Adjustment of biaxial strain in the (100) plane to obtain a given mean nearest-neighbour distance in W3Mo2 (Fmmm)

For W3Mo2 (Fmmm), the biaxial strain in the (100) plane is sought at which the mean nearest-neighbour distance equals 2.6862 Å, with a tolerance of 0.0020 Å. The values are obtained from calculations with PBEsol in VASP. Calculations can be performed only at the following settings: -3.6, -2.4, -1.2 and 0 %.

At 0 %, the first run produces a value of 2.7238 Å. It is known that stretching a crystal usually moves its atoms apart. As the value at this stage is too high, the search proceeds to -2.4 %, which gives 2.6979 Å. A straight line fitted to the last two values meets the target at approximately -3.5 %. The run at -3.6 %, the setting closest to this estimate, returns 2.6873 Å. With this result the target of 2.6862 Å is met within the tolerance, and the search is complete.